Which biaxial strain in the (0001) plane brings the minimum direct gap of SiO2 (P3_221) to 6.00 eV, give or take 0.01 eV? The answer comes from LDA calculations in GPAW 26.7.0. Before these calculations, the crystal structures had been relaxed with r2SCAN. Results are available for -2, -1, 0, +1 and +2 %, and nowhere in between.

Starting at 0 % gives a value of 6.05 eV. At this point the value is too high. To find out which way to go, a run at +1 % is added, and it gives 6.00 eV. This is within the tolerance, so the search ends here.